Target strain normal to the plane of HfNiSi (half-Heusler) reached through the biaxial strain in the (001) plane

For HfNiSi (half-Heusler), the biaxial strain in the (001) plane giving a strain normal to the plane of -1.89 % (within 0.20 %) is determined by a series of PBE runs in Quantum ESPRESSO. Calculations are available for -3, -1.5, +1.5 and +3 % only.

At +1.5 %, the first run yields -0.99 %.

So far the value is too high. +3 % is tried next, since a crystal that is stretched in a plane usually gets thinner across it. It gives -1.98 %. This result lies within the tolerance, so no further runs are made.